Using PBEsol in the unnamed code, the Debye temperature is calculated candidate by candidate until one of the 14 crystals that contain titanium comes within 20.00 K of 687.58 K. Already available for all candidates is the mean atomic mass, given in this table.

```
candidate	structure	mean atomic mass (u)
TiV2CN2	P-6m2	31.6
TiAgRuW	P4mm	110.2
MgTiGeO5	Amm2	28.1
Ti4InSnC2	P-6m2	56.1
TiB	I4_1/amd	29.3
TiAl6W	P4/mmm	49.2
HfTi3N2	Amm2	58.4
TiTa2Si6	C222	64.3
ZrTiGe	Cmcm	70.6
Ti2TaNbN4	Cmmm	53.2
ZrHfTiGeO8	P2	43.2
ZrHf2TiN4	I-4m2	69.0
BaSrTiNbO6	F-43m	46.2
TiCuAgRu	P4mm	80.1
```

Guided by earlier results for crystals that contain titanium, the search assumes that a higher mean atomic mass mostly means a lower Debye temperature.

The first candidate is TiTa2Si6, and its Debye temperature comes out as 596.82 K. The result falls short of the target. Moving to a lower mean atomic mass, the next candidate is Ti2TaNbN4 (53.2 u), which gives 699.96 K. That makes it the crystal sought, and the search stops after two runs.